A search among crystals of space group P-3m1 for a given mean nearest-neighbour distance

Which of 12 crystals of space group P-3m1 has a mean nearest-neighbour distance of 2.16 Å, within 0.04 Å? The mean nearest-neighbour distance is calculated for one candidate at a time with vdW-DF-cx in SIESTA. For all candidates the mean atomic mass is known in advance.

```
candidate,mean atomic mass (u)
Bi2Se,165.64
Co2NiSi6,38.34
YI,107.90
Hf2TiTe6,130.05
NbSeS,67.98
Co2NiSn6,98.76
Co2NiGe6,68.04
Ga2TeSe,86.50
Na2NiO2,27.33
MoSn4S10,59.43
YBr,84.41
K2PtF6,43.03
```

For crystals of space group P-3m1, earlier results link mean atomic mass and mean nearest-neighbour distance. A higher mean atomic mass usually comes with a larger mean nearest-neighbour distance. The next candidate is chosen on this basis. Bi2Se goes first and gives 3.04 Å. The result is above the target, so a crystal with a lower mean atomic mass comes next. This is MoSn4S10, with 59.43 u. Its result is 2.57 Å. The result lies above the target. Next is Co2NiSi6, with a lower mean atomic mass of 38.34 u. It gives 2.30 Å. A straight line through the last two results reaches the target at a mean atomic mass near 27.40 u. The closest candidate still left is Na2NiO2 (27.33 u), which gives 2.14 Å. Its value meets the target of 2.16 Å. This is the crystal that was looked for.